Which of 9 films with (11-20) faces that contain gold has a surface energy of 1.095 J/m², within 0.020 J/m²? I calculated the surface energy for one candidate at a time, using EAM in LAMMPS 22 Jul 2025. The mean nearest-neighbour distance for each candidate, from earlier calculations:

| candidate | crystal structure | film | mean nearest-neighbour distance (Å) |
|---|---|---|---|
| AgAu2Pd(11-20) | P-6m2 | 8.7 Å | 2.721 |
| AgAu(11-20) | WC type | 7.2 Å | 2.747 |
| AuPd(11-20) | R-3m | 8.6 Å | 2.701 |
| AuPt(11-20) | WC type | 5.6 Å | 2.643 |
| Ag6Au(11-20) | R-3 | 7.6 Å | 2.788 |
| AgAu2(11-20) | P-3m1 | 4.3 Å | 2.691 |
| Cu3Au(11-20) | R-3m | 5.4 Å | 2.504 |
| Cu2Au(11-20) | CdI2 type | 4.1 Å | 2.501 |
| Ag3Au(11-20) | R-3m | 7.4 Å | 2.782 |

Earlier results for films with (11-20) faces that contain gold show that those with a larger mean nearest-neighbour distance mostly have a lower surface energy. I used this to choose the candidates. For AgAu(11-20), the first candidate, the result is 1.128 J/m². Above the target. Ag3Au(11-20) has a larger mean nearest-neighbour distance, 2.782 Å, and gives 1.100 J/m². This crystal is the one being sought, so the search ends after two runs.